### CdTe (zinc blende): finding the share of Te replaced by S that gives a chosen mean nearest-neighbour distance

We seek the share of Te replaced by S at which the mean nearest-neighbour distance of CdTe (zinc blende) comes to 2.520 Å, within 0.010 Å. Each run is a calculation with PET-OMAD-S in UPET 0.3.1. Runs are possible at 0, 25, 50, 75 and 100 % and at no other setting.

The first run, at 50 %, gives 2.616 Å. This is too high. One run does not show which way to go, so a second run follows at 100 %. It gives 2.524 Å. This meets the target of 2.520 Å within the tolerance. The search stops after two runs.